The density of crystals that contain silver: locating a chosen value

One at a time, 9 crystals that contain silver are calculated with PBE in VASP until one shows a density of 4.572 g/cm³, within 0.200 g/cm³.

For every candidate the mean atomic mass is already known, as listed below.

```
candidate      structure  mean atomic mass (u)
RbMg2AgF6         P4/mmm                 35.59
MgAg           CsCl type                 66.09
NbAgRu2          Heusler                100.73
NiAg2Sn           P4/nmm                 98.29
In4Co3Ni3AgPd         Pm                 85.54
In2AgSn           P4/mmm                114.05
Cd2AgAuBi2           R3m                157.94
AlCuAg               R3m                 66.13
AlCoAg              I4mm                 64.59
```

Since earlier results for crystals that contain silver show a higher mean atomic mass mostly going with a higher density, the candidates are chosen accordingly. Calculated first, NiAg2Sn gives 9.532 g/cm³. With the result above the target, AlCoAg is chosen for its lower mean atomic mass of 64.59 u. It gives 7.660 g/cm³. Too high a result calls for a lower mean atomic mass, and RbMg2AgF6, with 35.59 u, gives 4.447 g/cm³. Since this is within the tolerance of the target value, this crystal is the one that was looked for, found after three runs.